Here the question is which crystal among 13 crystals that contain zirconium reaches a maximum zone-centre phonon frequency without LO shift of 332.20 cm⁻¹, within 20.00 cm⁻¹. We calculate the maximum zone-centre phonon frequency without LO shift candidate by candidate with SevenNet-l3i5 in SevenNet. From earlier calculations we know the mean nearest-neighbour distance of each candidate, and these values are collected in the table that follows.

| candidate | mean nearest-neighbour distance (Å) |
|---|---|
| CaZrAg2Te4 (Cmm2) | 2.909 |
| ZrWC (P3m1) | 2.168 |
| ZrSi2Ge2C (Imm2) | 2.067 |
| Zr10AlSi6Sn (P-31m) | 2.782 |
| Zr2HfSiO8 (Pmm2) | 1.997 |
| ZrNb2Pb3O9 (P4/mmm) | 2.232 |
| ZrNb2Pb3O9 (Pm) | 2.146 |
| Y2ZrS2N2 (P-6m2) | 2.468 |
| SrZrAg2Te4 (Cmm2) | 2.839 |
| ZrIr3B2 (P6/mmm) | 2.363 |
| LiZr2AlO6 (Pmm2) | 1.995 |
| Ba3Zr2HfO9 (P4/mmm) | 2.287 |
| ZrHf2SnS8 (R3m) | 2.615 |

For crystals that contain zirconium, earlier results suggest that a larger mean nearest-neighbour distance mostly goes with a lower maximum zone-centre phonon frequency without LO shift. This trend helps us decide which candidate to try next.

1. The calculation for ZrSi2Ge2C, our first candidate, yields 800.43 cm⁻¹.
2. Because the value is above the target, we look for a larger mean nearest-neighbour distance and take Zr10AlSi6Sn (2.782 Å). Its result is 319.53 cm⁻¹.

That makes this crystal the one sought, and no further candidates need to be checked.